## The strain along [11-20] under uniaxial stress that gives Pd3Pb2S2 (R-3m) a chosen volume per atom

The target is a volume per atom of 19.98 Å³ for Pd3Pb2S2 (R-3m), within 0.01 Å³. The setting to vary is strain along [11-20] under uniaxial stress. Each run uses PBEsol in VASP 6.6.1. The settings at which a calculation may be performed are restricted to -2, -1, 0, +1 and +2 %.

A first calculation at +1 % gives 20.17 Å³. So far the result was too high. It is known that stretching a crystal usually gives it more volume. That pointed to 0 % as the next setting. The run gave 20.11 Å³. A linear estimate from the last two runs points to about -2.2 %. The run at -2 % is the nearest possible. Its value is 19.98 Å³. The value is close enough to the target. No further runs are needed.